Searching point defects in crystals that contain zirconium for a chosen defect formation energy

The goal here is to find, among 11 point defects in crystals that contain zirconium, a crystal with a defect formation energy of 6.2 eV, within 0.3 eV. Each candidate is calculated separately with MACE-MPA-0 in MACE.

For each candidate we already have the outward shift of the neighbours from previous calculations:

| candidate | crystal structure | defect | mean outward shift of neighbours (Å) |
|---|---|---|---|
| ZrHfTiGeO8 | I-4 | O vacancy (next to 1 Ti), cell of 23 atoms | 0.2 |
| ZrHfO4 | Pc | O vacancy (site 2 of 4), cell of 23 atoms | 0.1 |
| Li2ZrTeO6 | R3 | O vacancy (3-fold site), cell of 39 atoms | 0.1 |
| ZrTiO4 | I-4m2 | Zr vacancy, −1% biaxial strain in the (001) plane, cell of 29 atoms | 0.1 |
| Zr2Ti3 | Cm | Zr vacancy (next to 6 Ti and 6 Zr), cell of 29 atoms | −0.1 |
| ZrHfGe2O8 | I-4 | Ge vacancy (site 2 of 2), cell of 23 atoms | 0.2 |
| ZrTi5N6 | C2/m | Ti vacancy (site 2 of 3), cell of 35 atoms | 0.1 |
| ZrZnNi4 | F-43m | Ni-on-Zr antisite, cell of 24 atoms | −0.1 |
| Zr6CN3 | R3 | N vacancy (site 1 of 3), cell of 29 atoms | 0.1 |
| Zr10Al6O | P-31m | Al vacancy, cell of 33 atoms | 0.0 |
| Zr4HfO10 | I4/m | Hf-on-Zr antisite, cell of 45 atoms | 0.0 |

In earlier results for point defects in crystals that contain zirconium, the outward shift of the neighbours and the defect formation energy mostly rise together, so a larger outward shift of the neighbours points to a higher defect formation energy. This guides the choice.

1. First, we calculate the Zr vacancy in Zr2Ti3. The result is 2.0 eV.
2. Since the result is below the target, we look for a larger outward shift of the neighbours. The Al vacancy in Zr10Al6O, at 0.0 Å, gives 2.2 eV.
3. The value lies below the target. We therefore choose a crystal with a larger outward shift of the neighbours, namely the O vacancy in ZrHfO4 (0.1 Å), which gives 6.2 eV.

This crystal is the one we were looking for, so the search ends after three runs.